Finding a crystal of the right Drude plasma energy among crystals that contain tungsten

The question is which of 11 crystals that contain tungsten has a Drude plasma energy of 3.84 eV to within 0.20 eV. The Drude plasma energy is obtained candidate by candidate from PBEsol calculations in VASP.

Earlier calculations provide the volume per atom for each of the candidates, which we collect in the table below.

```
candidate          volume per atom (Å³)
AgW3 (Cmmm)                      15.918
NbW3 (P4/mmm)                    16.064
W2Mo3 (I4/mmm)                   15.490
NbW4 (R-3m)                      15.894
TaWMo2 (Cmm2)                    15.939
Ta2WCN2 (Pm)                     11.182
NbWGe4 (P4/mmm)                  15.394
Hf2WCN2 (P3m1)                   11.203
WMo3 (P4/mmm)                    15.442
TaWC2 (Pmm2)                     10.806
AgW3 (Cu3Au type)                15.654
```

Within crystals that contain tungsten, those with a larger volume per atom have in earlier results mostly shown a higher Drude plasma energy, so the volume per atom serves as a guide when choosing among the candidates. For the first candidate, NbW3, the calculation gives 7.29 eV. That is too high, so the next candidate should have a smaller volume per atom: Hf2WCN2, with 11.203 Å³, which gives 3.89 eV. We have therefore found the crystal in question and can stop here.